Which thickness of a film with (10-10) faces brings CdS (wurtzite) to the target minimum direct gap?

Here we search for the thickness of a film with (10-10) faces at which the minimum direct gap of CdS (wurtzite) equals 1.693 eV to within 0.030 eV, using PBE in CP2K 2026.2. The crystal structures used here had been relaxed beforehand with PBEsol. The settings we can compute are limited to 3.6, 7.2, 10.7 and 14.3 Å.

We start at 10.7 Å, which gives 1.536 eV.

This is below the target, and one point is not enough to show which way to move. A second run at 3.6 Å gives 2.067 eV.

With the target between the values at 3.6 Å and 10.7 Å, a run at 7.2 Å, which sits between them, is the obvious next step. It gives 1.685 eV.

That is within the tolerance, so the search stops here.